### Search over strain along [111] under uniaxial stress for a chosen minimum direct gap of CdTe (zinc blende)

This section looks for the strain along [111] under uniaxial stress that gives CdTe (zinc blende) a minimum direct gap of 0.557 eV, within 0.004 eV. All runs use PBEsol in FLEUR MaX-R8.1. Calculations are available only at -3, -2, -1 and 0 %.

A first calculation at 0 % yields 0.640 eV. The first run used an extreme setting. Its value was too high. Only settings on one side remain. The next run uses −2 %. It gives 0.580 eV. A linear estimate from the last two runs puts the target near −2.8 %. The closest setting that can be used is −3 %. The run there gives 0.556 eV. The target of 0.557 eV is reached within the tolerance. The search ends after three runs.